### Crystals of space group C2/m: screening by formation energy

Which of 11 crystals of space group C2/m has a formation energy of -2.351 eV/atom, within 0.100 eV/atom? To answer this, the formation energy is computed for each candidate in turn, with r2SCAN in the unnamed code.

For each candidate, the mean nearest-neighbour distance has been determined in earlier calculations:

\begin{tabular}{lr}
\hline
candidate & mean nearest-neighbour distance (Å) \\
\hline
Co3PdSi8 & 2.2996 \\
InAlN2 & 2.1019 \\
BaBiO3 & 2.2586 \\
Ba5SeS4 & 3.2115 \\
Mg2TiGeO6 & 1.9422 \\
Sr4NbAlO8 & 2.1063 \\
Zn6Te5Se & 2.7433 \\
ScAl2Cu3O6 & 1.8789 \\
Co3PtSi8 & 2.3001 \\
HfTa2CrW2 & 2.7115 \\
Co3NiSi8 & 2.2948 \\
\hline
\end{tabular}

Among crystals of space group C2/m, earlier calculations indicate that those with a larger mean nearest-neighbour distance generally also have a higher formation energy, and the selection was made on this basis.

The first calculation, for Co3PdSi8, yields a formation energy of -0.367 eV/atom. This result is too high, so a crystal with a smaller mean nearest-neighbour distance is taken next: ScAl2Cu3O6, with 1.8789 Å. It gives -2.358 eV/atom. Its value lies within the tolerance, and it is thus the crystal sought.